The aim is to find the biaxial strain in its plane at which the film height of HfTiSe2S2 (single layer) reaches 2.89 Å, within 0.02 Å. Calculations with PBE in SIESTA are used. Calculations are available only at 0, +1.5, +3 and +6 %.

The run at +1.5 % comes first and gives 3.00 Å.

This is too high, and one run does not show which way to go. A second run at +3 % gives 2.95 Å.

By linear estimate from the last two runs, the target lies at about +4.8 %. The run at +6 %, the nearest setting available, gives 2.85 Å.

The target of 2.89 Å lies between the results for +3 % and +6 %, which are neighbouring settings, yet neither result is within tolerance. The search ends without a match. The nearest result, 2.85 Å, comes from +6 %. Linear interpolation places the target at about +4.8 %.